The search is among 9 point defects in crystals that contain nitrogen. The target is a defect formation energy of 1.8 eV, within 0.2 eV. Calculations are made singly, with PET-MAD-S 1.6 in UPET.

Earlier calculations give the following values of outward shift of the neighbours for the candidates.

```
candidate  crystal structure                                              defect  mean outward shift of neighbours (Å)
AlGaIn5N7                R3m           N vacancy (site 4 of 7), cell of 41 atoms                                −0.075
Hf3InN4                Pm-3m                        Hf vacancy, cell of 31 atoms                                 0.089
Zr2Hf2C3N                R3m                   C-on-N antisite, cell of 32 atoms                                −0.017
Ga2PN                    R3m                   N-on-P antisite, cell of 28 atoms                                −0.251
ZrTi2CN2                I4mm  Ti vacancy (next to 4 C and 2 N), cell of 29 atoms                                 0.077
Zr5C3N2                 R-3m          Zr vacancy (site 2 of 3), cell of 39 atoms                                 0.102
AlInSbN                  R3m                 Al-on-Sb antisite, cell of 28 atoms                                −0.151
ZrHfTiN3                P3m1                        Hf vacancy, cell of 23 atoms                                 0.090
ZrHfN2                 P-6m2                        Hf vacancy, cell of 35 atoms                                 0.131
```

Earlier results are available for point defects in crystals that contain nitrogen. They show that those with a larger outward shift of the neighbours mostly have a higher defect formation energy, and the candidates are chosen accordingly. The first choice is the Zr vacancy in Zr5C3N2, with a result of 6.1 eV. Too high a value is found. Next comes the N vacancy in AlGaIn5N7, whose outward shift of the neighbours is smaller, at −0.075 Å. The result is 1.1 eV. The last two results are joined by a straight line. It meets the target near an outward shift of the neighbours of −0.050 Å. So the C-on-N antisite in Zr2Hf2C3N is taken, at −0.017 Å, and gives 2.0 eV. This crystal is accordingly the one looked for, and no further crystals are examined.